The following question is considered: which of 13 films with (100) faces that contain oxygen has an electron affinity of 4.46 eV, within 0.10 eV? The electron affinity is obtained with HSE06 in the unnamed code, one candidate after another. Relaxation of the crystal structures had been carried out with PBE before the present calculations were made.

For each candidate, the band gap has already been calculated. The values are given below.

| candidate | crystal structure | film | band gap (eV) |
|---|---|---|---|
| Sr2ZrTiO6(100) | I4/m | 11.4 Å | 4.493 |
| Mg2SnO4(100) | Pbam | 7.8 Å | 3.207 |
| SrTiO3(100) | I4/mcm | 11.1 Å | 4.012 |
| ZrO2(100) | Pca2_1 | 13.3 Å | 5.130 |
| Sr2NiWO6(100) | I4/m | 11.2 Å | 2.878 |
| GdScO3(100) | Pnma | 11.5 Å | 4.614 |
| SnO2(100) | P4_2/nmc | 10.8 Å | 1.629 |
| SrZrTiPbO6(100) | I-4 | 11.4 Å | 3.869 |
| PbSbClO2(100) | Cmcm | 8.5 Å | 2.127 |
| NbAlO4(100) | C2/m | 17.5 Å | 4.736 |
| Sr2HfSnO6(100) | I4/m | 5.8 Å | 4.291 |
| Al2O3(100) | Pbcn | 14.2 Å | 5.667 |
| MgZn3Cd2O6(100) | C2 | 15.2 Å | 2.219 |

The choice is guided by a trend seen in earlier results for films with (100) faces that contain oxygen: among them, a larger band gap mostly goes with a smaller electron affinity. A value of 2.05 eV results for Sr2HfSnO6(100), the first candidate. A crystal with a smaller band gap is needed because the last value is too low. The choice falls on SnO2(100) (band gap 1.629 eV), which gives 6.03 eV. If the last two results are joined by a straight line, the target corresponds to a band gap of about 2.679 eV. Among the remaining crystals, Sr2NiWO6(100), at 2.878 eV, lies nearest. It yields 3.41 eV. A straight line through the last two results places the target at a band gap of about 2.377 eV. Of the candidates left, MgZn3Cd2O6(100) comes nearest, with 2.219 eV, and it gives 4.38 eV. Since this value lies within the tolerance, the crystal is identified as the one that was sought, four runs having been made in all.